We have 10 crystals of space group R-3 and want the one whose Young's modulus is 89 GPa, give or take 4 GPa. Each candidate is calculated separately with PBEsol in the unnamed code. Here are the volumes per atom of the candidates, taken from calculations done before:

\begin{tabular}{lr}
\hline
candidate & volume per atom (Å³) \\
\hline
MgSnSe3 & 24.308 \\
Y2ZnNiO6 & 10.592 \\
SnPb3O6 & 14.418 \\
MgHfO3 & 11.429 \\
Lu3GaO6 & 12.671 \\
Sc2O3 & 12.134 \\
CaLa2MnO6 & 12.757 \\
La2HfPbO6 & 15.980 \\
La2ZrPbO6 & 16.119 \\
La2TiPbO6 & 14.731 \\
\hline
\end{tabular}

For crystals of space group R-3, previous results suggest that the volume per atom and the Young's modulus tend to move in opposite directions. So a candidate with a larger volume per atom is likely to have a lower Young's modulus.

Starting with Y2ZnNiO6, the result is 136 GPa.

Too high. A larger volume per atom should help, so SnPb3O6 is next, with a volume per atom of 14.418 Å³, and it gives 130 GPa.

To bring the value down, the next candidate needs a larger volume per atom. That is La2ZrPbO6, with 16.119 Å³, which gives 116 GPa.

The result is above the target, so I moved to a crystal with a larger volume per atom, namely MgSnSe3 (24.308 Å³). That gives 57 GPa.

So the search ends without a hit. Going by the results so far and the rule that guided the search, the crystal we want should have a volume per atom between 16.119 Å³ and 24.308 Å³, but none of the candidates left untried falls in that window. The closest we got was La2ZrPbO6's, at 116 GPa, after four runs.